### The band gap of Ga6In2Se5S3 (P3m1) as a function of strain along [11-20] under uniaxial stress

Calculations with PBE+D3(BJ), run in GPAW, were set up to find the strain along [11-20] under uniaxial stress at which the band gap of Ga6In2Se5S3 (P3m1) reached 0.686 eV, give or take 0.010 eV. Only a fixed set of settings was available for the simulations: -1.6, -0.8, 0, +0.8 and +1.6 %.

A first calculation at 0 % yielded 0.778 eV.

Too high, and with only one point the direction was unknown. A second run at -1.6 % gave 0.899 eV.

Moving away from the target prompted a turn to +0.8 %, giving 0.714 eV.

That step went the right way but not far enough, so the next run was at +1.6 %, further on. It gave 0.651 eV.

The search ended without a match. Between +0.8 % and +1.6 %, adjacent in the list of settings, the result passed through 0.686 eV, but neither run was close enough. The nearer result belonged to +0.8 %, at 0.714 eV. Drawing a straight line between the two suggested the target would be reached at roughly +1.16 %.